Screening crystals that contain aluminium for a target formation energy

Among 12 crystals that contain aluminium, one with a formation energy of -0.274 eV/atom ± 0.030 eV/atom is sought. Each candidate is calculated in turn, using LAK in VASP 6.6.1. Mean nearest-neighbour distance from earlier calculations, by candidate:

| candidate | structure | mean nearest-neighbour distance (Å) |
|---|---|---|
| AlBAsN | R3m | 1.81 |
| ScZnAlSnN4 | Pm | 2.00 |
| Al3BAs2P2 | Pm | 2.24 |
| AlP | rock salt | 2.52 |
| Al2Pd | antifluorite | 2.58 |
| AlCu3 | Fm-3m | 2.54 |
| AlPt2Ir2As | P4mm | 2.40 |
| TaAl | WC type | 2.88 |
| Al3Cu | C2/m | 2.69 |
| TiTa2AlC2 | P6_3/mmc | 2.29 |
| Ti4AlSiC2 | P-6m2 | 2.29 |
| AlNiCu2 | R-3m | 2.56 |

Guide for the choice: in earlier results on crystals that contain aluminium, those with a larger mean nearest-neighbour distance mostly had a higher formation energy.

First candidate: Al2Pd. Its formation energy is -0.499 eV/atom.

Below target. TaAl, whose mean nearest-neighbour distance is larger at 2.88 Å, gives -0.259 eV/atom.

With a target of -0.274 eV/atom, this crystal meets the criterion, and no further crystals are needed.